In search of the right share of I replaced by Br: the ionisation energy of GeI2 (single layer)

Calculations with PBEsol, performed in VASP, are used to locate the share of I replaced by Br at which GeI2 (single layer) has an ionisation energy of 6.39 eV, within 0.03 eV. Within this study, a crystal can be computed at 0, 50, 75 and 100 % only.

The search begins at 0 %, where the result is 5.76 eV. With the extreme setting of the first run giving too low a result, every remaining candidate lay on a single side of it. Of these, 50 % was tried next, and the calculation returned 5.90 eV. The last step went the right way but not far enough, so the next run is at 75 %, further on. It gives 6.09 eV. The change was in the right sense but too small, and the search proceeds further, to 100 %, where the result is 6.37 eV. The result falls within the tolerance, which concludes the search.